Selecting from crystals that contain silver by mean nearest-neighbour distance

This record asks which of 14 crystals that contain silver has a mean nearest-neighbour distance of 2.73 Å, to within 0.05 Å. The mean nearest-neighbour distance is calculated for one candidate at a time with r2SCAN in VASP. For reference, the mean atomic mass of every candidate is given below.

| candidate | structure | mean atomic mass (u) |
|---|---|---|
| Ag2Bi | P6/mmm | 142 |
| Ag3Hg | Cu3Au type | 131 |
| LiAg2Ge | Heusler | 74 |
| AgAu2Sn | P4/mmm | 155 |
| NbInAg2O5 | P4mm | 56 |
| Cu5Ag3 | P2/m | 80 |
| GaAgHg2SeS3 | Cm | 94 |
| InAg2 | P6_3/mmc | 110 |
| Ag2CO3 | P2_1/m | 46 |
| AgPtBi2 | P-3m1 | 180 |
| AgC2N3 | Cmcm | 29 |
| ScAgSi | P-62m | 60 |
| K3NaAg8S6 | Cm | 66 |
| La2Al4Ag3Pd3 | Amm2 | 86 |

Earlier results for crystals that contain silver show that those with a higher mean atomic mass mostly have a larger mean nearest-neighbour distance, and this guided the choice of candidates. First candidate: K3NaAg8S6, 2.65 Å. As the result falls short of the target, the next candidate has a higher mean atomic mass. LiAg2Ge (74 u) yields 2.75 Å. This crystal meets the target within the tolerance, and the search finished after two runs.